**Locating a chosen band gap among crystals of 5 elements**

This search looks for a band gap of 4.417 eV, within 0.100 eV, among 10 crystals of 5 elements. Each candidate is calculated in turn with HSE06+D3(BJ)-ATM in the unnamed plane-wave code. The geometries come from an earlier relaxation with PBE. Each candidate is listed with its known mean atomic mass.

```
candidate,mean atomic mass (u)
MgZnAl3InO8 (Cm),29.5
NaCa2LaTi4O12 (P-42m),31.3
LuNbSiGeO8 (I-4m2),41.4
Y2AlGa2InN6 (P1),45.3
Al2Ga2SbAs2P (P2),62.0
AlGa3SbAs2P (Cm),67.3
Ba2Cd2BiAsF2 (P2_1/m),102.7
Ba2Cd2BiAsF2 (P4mm),102.7
ScAl2InCd2O8 (Pm),40.5
Al3GaSbAs2P (Cm),56.7
```

Among crystals of 5 elements, those with a higher mean atomic mass mostly have a smaller band gap, according to earlier results. The search uses this trend. The search begins with Ba2Cd2BiAsF2 (P4mm). Its band gap is 1.121 eV. Since the value is below the target, we try LuNbSiGeO8, with a lower mean atomic mass of 41.4 u. This gives 4.383 eV. It matches 4.417 eV within the tolerance. The search ends after two runs.